At which uniaxial strain along x does the shortest interatomic distance of Ru (hcp) reach 2.630 Å, within 0.001 Å? This was determined by PBEsol calculations in the unnamed code. The available settings are limited to -3, -2.5, -2, -1, -0.5, 0, +0.5, +1, +1.5, +2.5 and +3 %.

The value obtained at +0.5 %, the starting point, is 2.633 Å.

The result up to this point is too high. Given that stretching a crystal usually moves its atoms apart, the setting 0 % is taken next, and it gives 2.632 Å.

A straight line through the last two runs reaches the target at about -1.00 %. The nearest available setting, -1 %, gives 2.626 Å.

According to a straight line through the last two values, the target should be met at roughly -0.33 %. The run at -0.5 %, the nearest setting available, gives 2.629 Å.

This value meets the target within the tolerance, and the search is therefore complete.